Using GPAW 26.7.0 with PBE0@PBE, the band gap is calculated for one candidate at a time, to find which of 11 crystals of two elements has a value of 7.455 eV, within 0.200 eV. The crystal structures used here had been relaxed beforehand with a different method, PBE+D3(BJ).

The table below lists the known mean atomic mass for each of the candidates.

```
candidate  structure  mean atomic mass (u)
WS2              R3m                 82.65
MgBr2      CdI2 type                 61.37
InTe           P-6m2                121.21
BaI2       CdI2 type                130.38
AlCl3           C2/m                 33.33
HfS3          P2_1/m                 68.67
Nb2O5           C2/m                 37.97
HfSe2      CdI2 type                112.14
La2Se3          R-3m                102.95
CdBr2           R-3m                 90.74
SnO           Pmn2_1                 67.35
```

For crystals of two elements, previous calculations suggest that a higher mean atomic mass usually goes together with a smaller value of the band gap. The search made use of this trend. Starting with Nb2O5, the band gap comes out as 4.823 eV. This is too low, so the next candidate has a lower mean atomic mass: AlCl3, with 33.33 u. It gives 7.365 eV. The result is within the tolerance, which means this crystal is the answer, found after two runs.